## Matching a set volume per atom for CeIr5 (P6/mmm) by varying the pressure

The volume per atom of CeIr5 (P6/mmm) is calculated at several values of pressure with r2SCAN in the unnamed code, until it reaches 16.69 Å³ to within 0.06 Å³. Runs can be carried out at 0, 5, 10, 15 and 20 GPa, and nowhere in between.

Starting at 0 GPa, the result is 17.33 Å³.

At this stage the result is too high. It is known that pressure lowers the volume per atom, so the search moved to 10 GPa, which gave 16.71 Å³.

The result is within the tolerance, and no further runs are needed.